Which of 12 crystals of three elements has a transverse speed of sound of 4.18 km/s, within 0.07 km/s? Candidates are calculated one at a time with SevenNet-l3i5 in SevenNet.

The table below collects the mean nearest-neighbour distance of each candidate, known from previous calculations.

```
candidate,structure,mean nearest-neighbour distance (Å)
La3AlO6,Amm2,2.13
HfNbC2,P-6m2,2.28
ZrZnO3,R3c,2.03
Co3NiO6,R3,1.89
Co2RuSi6,P-3m1,2.30
Ca3ZnF8,Cmmm,2.16
LuGaO3,P6_3cm,2.00
Al2Cu3S6,R3,2.25
Y4In3Cu,Im-3m,3.22
VMo2N3,R32,2.14
MgSnN2,P3m1,2.07
HfSiO4,Cmmm,1.86
```

For crystals of three elements, past results show a larger mean nearest-neighbour distance usually together with a lower transverse speed of sound. Candidates are picked accordingly. A first calculation on Y4In3Cu returns 1.66 km/s. With the value too low, LuGaO3 comes next for its smaller mean nearest-neighbour distance of 2.00 Å, and it gives 3.12 km/s. Too low. Next is HfSiO4, which has a smaller mean nearest-neighbour distance (1.86 Å), giving 4.20 km/s. That matches the target within tolerance, and the search ends with this crystal.